This page records a search for the biaxial strain in the (0001) plane that gives SnS2 (CdI2 type) a minimum direct gap of 1.10 eV, within 0.03 eV. All runs were made with PBE+D3 in SIESTA. The runs are restricted to -1.6, -0.8, 0, +0.8 and +1.6 %.

First, +0.8 % is tried. This gives 1.31 eV. This lies above the target. To see which way to go, a second run is made at -0.8 %, which gives 1.72 eV.

Linear estimation from the last two runs points to about +1.62 %, so +1.6 % is used as the nearest setting. This yields 1.10 eV. The target of 1.10 eV is reached within the tolerance. No further settings were tried.